Crystals that contain arsenic: looking for a given mean nearest-neighbour distance

The task is to find which of 10 crystals that contain arsenic has a mean nearest-neighbour distance of 2.621 Å, within 0.050 Å. We calculate the mean nearest-neighbour distance for one candidate at a time with rVV10 in the unnamed plane-wave code. We already know the mean atomic mass of all candidates. Here it is:

```
candidate,structure,mean atomic mass (u)
GaAsP2Te6,R3,97.2
AsNF2,Cmc2_1,31.7
InB2As3,Fmm2,60.2
AsTeI,P3m1,109.8
VSnAs2Cl2,P2/m,65.1
AsTeS2,P1,66.7
As2Te3,R-3m,106.5
B2AsN,P-3m1,27.6
Cd2AsPSe6,R3,80.5
As2H2C9S2Cl2,P-1,23.2
```

For crystals that contain arsenic, earlier results suggest that the mean atomic mass and the mean nearest-neighbour distance rise together: a higher mean atomic mass mostly means a larger mean nearest-neighbour distance. The choice of candidate follows this rule.

First we calculate As2Te3 and get 2.925 Å. The value is above the target, so we go to a lower mean atomic mass. Cd2AsPSe6, with 80.5 u, gives 2.414 Å. A straight line through the last two results puts the target at a mean atomic mass of about 91.0 u. Among the remaining candidates, GaAsP2Te6 comes nearest (97.2 u), and it gives 2.598 Å. With this result, the crystal we were after has been found.